## Matching a target entropy at 298 K within crystals that contain titanium

Which of 10 crystals that contain titanium comes to an entropy at 298 K of 22.7 J/(K·mol of atoms), give or take 0.7 J/(K·mol of atoms)? To find out, PET-OMAD-S calculations in UPET 0.3.1 are run for one candidate at a time. Earlier calculations have already provided the mean nearest-neighbour distance of every candidate, summarised in the table that follows.

```
candidate	structure	mean nearest-neighbour distance (Å)
TiSi2	Fddd	2.52
ZrTi3Ni4Sn4	P-43m	2.55
Hf2TiC2N	P-3m1	2.23
TiNbRu6	P4/mmm	2.69
TiTaC2	R-3m	2.18
TiSi3C4	P3m1	1.90
TiB	rock salt	2.24
TiTaRh6	Fm-3m	2.70
Ti2Sn	P6_3/mmc	2.73
TiSiC2	P3m1	1.92
```

Earlier results for crystals that contain titanium show that those with a larger mean nearest-neighbour distance mostly have a higher entropy at 298 K, and this guides the choice of candidates. First to be calculated is ZrTi3Ni4Sn4, which comes out at 29.9 J/(K·mol of atoms). That is too high, so a crystal with a smaller mean nearest-neighbour distance is chosen next: TiB, whose mean nearest-neighbour distance is 2.24 Å. It gives 15.8 J/(K·mol of atoms). As the result is too low, the search moves to a larger mean nearest-neighbour distance and takes TiSi2 (2.52 Å), which comes out at 21.2 J/(K·mol of atoms). The search ends here without a match. Taken together, the results so far and the rule that guided the search place the mean nearest-neighbour distance of the wanted crystal between 2.52 Å and 2.55 Å, yet none of the untried candidates falls in that range. The closest value found was that of TiSi2, at 21.2 J/(K·mol of atoms).